### A target density among crystals of space group R32

For 13 crystals of space group R32, the density is calculated with PBE in the unnamed plane-wave code, candidate by candidate, until one reaches 8.9 g/cm³ within 0.3 g/cm³. The table below gives the known mean atomic mass for every candidate.

```
candidate,mean atomic mass (u)
LuSi2Ge3,74.84
Si3Sn4,79.87
Si,28.09
Ti3S2,41.54
Nb,92.91
Ti2WN3,53.60
In,114.82
AuB3,57.35
Sb,121.76
Ge,72.63
Zr5Si,80.70
V3Al13,31.47
Mg3O2,20.98
```

Earlier results for crystals of space group R32 show that those with a higher mean atomic mass mostly have a higher density. The search uses this to choose the next candidate. First calculated is AuB3. Its density comes out as 9.4 g/cm³. The result lies above the target. Next is Ti2WN3, whose mean atomic mass of 53.60 u is lower, and the calculation gives 9.0 g/cm³. With this value inside the tolerance, the crystal is the one sought, and the workflow finishes after two runs.